**Screening crystals of space group R3m that contain antimony for a specified band gap**

Which of 8 crystals of space group R3m that contain antimony has a band gap of 0.245 eV, within 0.040 eV? We calculate the band gap with HSE03 in VASP 6.6.1, one candidate at a time. The geometries rest on r2SCAN, with which we relax each crystal before the calculations reported here.

The table below gives the known mean atomic mass of each candidate.

| candidate | mean atomic mass (u) |
|---|---|
| AlGaIn2Sb4 | 101.67 |
| Al3In2Sb2As3 | 77.89 |
| Al5Sb2P3 | 47.14 |
| Ga5Sb2P3 | 68.51 |
| AlGa4Sb3N2 | 69.92 |
| Al2SbAs | 62.66 |
| B5Sb2P3 | 39.05 |
| ScSbO3 | 42.94 |

The choice of the next candidate follows a trend seen in earlier results for crystals of space group R3m that contain antimony: a higher mean atomic mass mostly comes with a smaller band gap. We take ScSbO3 first and obtain a band gap of 4.433 eV. Since the result exceeds the target, the next candidate has a higher mean atomic mass. We take AlGaIn2Sb4 (101.67 u) and find 0.253 eV. The calculation for AlGaIn2Sb4 gives 0.253 eV, which meets the target. The search takes two runs in all.